Searching crystals of space group C2/m for a wanted Young's modulus

Here we search among 13 crystals of space group C2/m for one with a Young's modulus of 28 GPa, within 1 GPa. Each candidate is calculated in turn with rVV10 in the unnamed code.

From earlier calculations, the formation energy of each candidate is already known, and the table below lists these values.

| candidate | formation energy (eV/atom) |
|---|---|
| GeSnBi4S8 | -0.489 |
| Pt2Sn3S10 | -0.493 |
| MnCoBr2Cl2 | -0.878 |
| Zr2TiTe6 | -0.767 |
| CdNiCl4 | -1.041 |
| Ga2Se5 | -0.364 |
| TiSn2Te2S4 | -0.540 |
| B2PN | -0.294 |
| MnZnBr2Cl2 | -1.130 |
| SiP | -0.144 |
| SnPb3Se4 | -0.364 |
| AsPTe3 | 0.100 |
| NiSbS3 | -0.225 |

Earlier results for crystals of space group C2/m show that those with a higher formation energy mostly have a higher Young's modulus, and we use this to guide the choice.

1. Starting with CdNiCl4, we get 35 GPa.
2. The result is above the target, so we pick a crystal with a lower formation energy. MnZnBr2Cl2, at -1.130 eV/atom, gives 28 GPa.

So this is the crystal in question, and no further candidates need to be checked.